The task is to pick, from 14 crystals of space group P-6m2 that contain bromine, one with a band gap of 0.737 eV, allowing 0.100 eV either way. The band gap of each candidate is calculated with PBEsol in Quantum ESPRESSO, one at a time. We begin with what earlier calculations tell us: the mean nearest-neighbour distance of every candidate, shown in the table below.

\begin{tabular}{lr}
\hline
candidate & mean nearest-neighbour distance (Å) \\
\hline
Cs3BrCl2 & 3.473 \\
Mg2MoBrN2 & 2.207 \\
Mg2AsBr & 2.698 \\
Ca2SbBr & 3.016 \\
K10BrN3 & 2.858 \\
Ni2BrN & 2.203 \\
Ni2SbBr & 2.567 \\
KSr2AsBr2 & 3.166 \\
Ni2PBr & 2.366 \\
Ni2AsBr & 2.447 \\
Zn2BrCl3 & 2.382 \\
Mg2SbBr & 2.825 \\
ScV2BrN2 & 2.087 \\
Mg2BrCl3 & 2.442 \\
\hline
\end{tabular}

Our choice was guided by earlier results for crystals of space group P-6m2 that contain bromine, which show that those with a larger mean nearest-neighbour distance mostly also have a larger band gap.

We begin the search with K10BrN3 and obtain a band gap of 0.000 eV. The result is below the target. Following the rule of thumb, we turn to a larger mean nearest-neighbour distance and try KSr2AsBr2 (3.166 Å), which gives 0.577 eV. That lies below the target, so we move to Cs3BrCl2, which has a larger mean nearest-neighbour distance of 3.473 Å. The calculation gives 4.484 eV. In all, three runs were made. Read together with the rule behind the search, their results put the mean nearest-neighbour distance of the wanted crystal between 3.166 Å and 3.473 Å. No remaining candidate has a mean nearest-neighbour distance in that range, so the search ends without a result. The closest was KSr2AsBr2, at 0.577 eV.